Which of 14 crystals that contain oxygen has a volume per atom of 10.89 Å³, within 0.30 Å³? The volume per atom is calculated for one candidate at a time, with PBEsol in Quantum ESPRESSO. Each candidate's mean atomic mass is known in advance. It is given below.

| candidate | structure | mean atomic mass (u) |
|---|---|---|
| Sr2CrAgO4 | P4/mmm | 49.89 |
| ReW2O9 | Cmmm | 58.16 |
| ZnBe6CdO8 | Imm2 | 22.49 |
| Zr3TiO8 | P-4m2 | 37.46 |
| MgZn2CdO4 | I-42m | 41.43 |
| VCrO4 | Cmcm | 27.82 |
| LiNbO3 | P6_3 | 29.57 |
| LaMgScO4 | I4mm | 38.88 |
| CaHfO2F2 | R3m | 48.09 |
| BaTi2SnO6 | P4/mmm | 44.78 |
| Zr3Hf2O10 | I4/mmm | 52.71 |
| Ag3IO | Pm-3m | 93.30 |
| HfTiSi2O8 | Immm | 34.21 |
| TiGeO4 | Imm2 | 30.75 |

Earlier results for crystals that contain oxygen help here. In these, the volume per atom is mostly larger when the mean atomic mass is higher.

1. The calculation for BaTi2SnO6 comes first. It gives a volume per atom of 12.23 Å³.
2. The result is above the target. We pick a crystal with a lower mean atomic mass. This is Zr3TiO8, at 37.46 u. It gives 10.72 Å³.

So this is the crystal we wanted. It meets 10.89 Å³.